The target is a maximum zone-centre phonon frequency without LO shift of 483 cm⁻¹ ± 1 cm⁻¹ for Si3Ge (R3m). The pressure is varied and each setting is evaluated with PBE in Quantum ESPRESSO. Calculations are available only at the following settings: 0, 0.5, 1 and 1.5 GPa.

An initial run at 0 GPa gives 480 cm⁻¹. With the first result, obtained at the end of the range, lying below the target, the remaining candidates all lie on one side. 1 GPa follows and yields 487 cm⁻¹.

From a straight line through the last two runs, the target lies at about 0.43 GPa. The run at 0.5 GPa, the closest available setting, gives 483 cm⁻¹. The target of 483 cm⁻¹ is thus reached within tolerance after three runs.